Determination of the share of Zn replaced by Be at which ZnSe (zinc blende) reaches a specified maximum zone-centre vibration frequency

The following runs, performed with PBEsol in VASP, seek the share of Zn replaced by Be that brings the maximum zone-centre vibration frequency of ZnSe (zinc blende) to 612 cm⁻¹, with a tolerance of 20 cm⁻¹. Calculations are available only at the following settings: 0, 25, 50, 75 and 100 %.

A first calculation at 50 % returns 516 cm⁻¹. As the result falls short of the target and the direction of change is not yet known, a further run follows at 25 %, giving 462 cm⁻¹. From the last two runs, a linear estimate puts the target at about 94 %. Of the settings available, 100 % lies closest, and there the result is 610 cm⁻¹. This lies within the tolerance around the target of 612 cm⁻¹, and the search ends after three runs.

The following table records every run discussed here, in the sequence of execution.

| share replaced (%) | max. vibration at Γ (cm⁻¹) |
|---|---|
| 50 | 516 |
| 25 | 462 |
| 100 | 610 |